Which of the crystals of two elements has the wanted volume per atom

The target was a volume per atom of 16.2 Å³, within 0.4 Å³. The candidates were 11 crystals of two elements. I calculated one at a time, with rev-vdW-DF2 in CP2K 2026.2. The mean atomic mass is already known for every candidate. Here it is:

\begin{tabular}{lr}
\hline
candidate & mean atomic mass (u) \\
\hline
CdF2 (fluorite) & 50 \\
SnH (P4\_2/mmc) & 60 \\
HfOs (CsCl type) & 184 \\
TaN (WC type) & 97 \\
Hf2Ta3 (C2/m) & 180 \\
WAs (I4\_1md) & 129 \\
ZrH2 (fluorite) & 31 \\
TaW2 (Fmmm) & 183 \\
BaPt2 (cubic Laves) & 176 \\
TaSn (P6\_3/mmc) & 150 \\
MgPd3 (Cu3Au type) & 86 \\
\hline
\end{tabular}

For crystals of two elements, earlier results show a clear trend. A higher mean atomic mass usually means a larger volume per atom. So I picked candidates with that in mind.

I started with MgPd3, which gave 15.5 Å³. That falls short. A crystal with a higher mean atomic mass should help, so I ran TaN, whose mean atomic mass is 97 u. It gave 10.7 Å³. TaN went the wrong way, despite the rule of thumb. Mean atomic mass clearly isn't the whole story. The search continued. Since that falls short, I pick TaSn, with the higher mean atomic mass of 150 u. Its result is 27.8 Å³. From the last two results, a linear estimate suggests a mean atomic mass of about 114 u. So I ran WAs, whose mean atomic mass of 129 u is closest. That gave 16.5 Å³. This one fits, so I stopped here.